Formation energy across crystals that contain titanium: searching for a target value

Out of 11 crystals that contain titanium, the goal is one with a formation energy of −0.47 eV/atom, within 0.10 eV/atom. Candidates are calculated one after another with r2SCAN in VASP 6.6.1.

The mean nearest-neighbour distance of every candidate is available from previous calculations, listed below.

```
candidate,mean nearest-neighbour distance (Å)
TiMo2 (I4/mmm),2.70
ZrHfTi2O8 (Pmm2),1.98
Ca2TiVO6 (P4/mmm),2.06
HfTiSi3Ge (C2),2.60
Ba4ZrTiSn2O12 (I4/mmm),2.21
ZrTi2CN2 (I4mm),2.12
TiPtSiGe (Pmn2_1),2.55
TiNb2N3 (P4/mmm),2.17
TiIr3Ru3Mo (P4mm),2.69
TiNb3CN3 (P4/mmm),2.20
HfTi5N6 (P-6m2),2.14
```

A rule of thumb from earlier work on crystals that contain titanium: where the mean nearest-neighbour distance is larger, the formation energy is mostly higher. This guides the choice here. The calculation for ZrHfTi2O8, the first candidate, gives −3.49 eV/atom. Too low. A larger mean nearest-neighbour distance should help, so TiIr3Ru3Mo is next, with a mean nearest-neighbour distance of 2.69 Å, and it gives −0.36 eV/atom. That is too high, so the next candidate should have a smaller mean nearest-neighbour distance: HfTiSi3Ge, with 2.60 Å. It gives −0.44 eV/atom. So this crystal is the one, found after three runs.